Search among crystals of space group P3m1 for a crystal with the wanted density

Runs with PW91 in GPAW 26.7.0 are made on 12 crystals of space group P3m1, one candidate at a time, to find one with a density of 5.6 g/cm³ to within 0.1 g/cm³. Known values of mean atomic mass for all candidates:

\begin{tabular}{lr}
\hline
candidate & mean atomic mass (u) \\
\hline
MgHgSe2 & 95.7 \\
GaAlP2 & 39.7 \\
AlBPN & 20.7 \\
ZrSiC2 & 35.8 \\
GaInSb2 & 107.0 \\
ZnCd3Se4 & 89.8 \\
CuAuSnBi & 147.1 \\
ZnCd3Te4 & 114.1 \\
YScO3 & 36.4 \\
Ni2SeS & 57.1 \\
ZnHg2SeS2 & 101.6 \\
ZnCd3S4 & 66.4 \\
\hline
\end{tabular}

Among crystals of space group P3m1, a higher mean atomic mass has mostly gone with a higher density in earlier results. The search uses this as a guide.

1. The first candidate is YScO3, and its density comes out as 4.9 g/cm³.
2. Too low. Moving to a higher mean atomic mass, we try Ni2SeS (57.1 u), which gives 5.4 g/cm³.
3. On a straight line through the last two results, the target would lie at a mean atomic mass of roughly 65.4 u. Among the remaining candidates ZnCd3S4 comes closest, with 66.4 u. It gives 4.5 g/cm³.
4. The rule of thumb fails for ZnCd3S4, whose result is further off than before. So more than mean atomic mass is at work here. Carrying on. As the result is below the target, the next candidate should have a higher mean atomic mass. ZnCd3Se4, at 89.8 u, comes out at 5.3 g/cm³.
5. Linear estimate from the last two results: a mean atomic mass of about 98.6 u. The closest remaining candidate is MgHgSe2, at 95.7 u, which gives 5.5 g/cm³.

That is the one. Five runs in all.